Calculations with PBEsol in VASP 6.6.1 are used to find, among 9 crystals of space group P2_1, a crystal with a mean nearest-neighbour distance of 1.7287 Å, within 0.0300 Å. The candidates are treated one at a time. The following table lists the known mean atomic mass of each candidate.

| candidate | mean atomic mass (u) |
|---|---|
| CrWO6 | 41 |
| InCo2Sb | 89 |
| CuAgPdSn | 99 |
| AlGaIn2N4 | 48 |
| InCo2P | 66 |
| AlGaO3 | 29 |
| Pd2Sb2PBr | 95 |
| InCo2As | 77 |
| Ru2SiSn | 87 |

The choice of candidates draws on earlier results for crystals of space group P2_1, which indicate that a higher mean atomic mass mostly goes together with a larger mean nearest-neighbour distance.

Starting with InCo2P, the calculated mean nearest-neighbour distance is 2.2263 Å. This value is too high, so a crystal with a lower mean atomic mass is considered next: AlGaO3, whose mean atomic mass is 29 u. It gives 1.7467 Å. This crystal is therefore the one that was sought, and the search ends after two runs.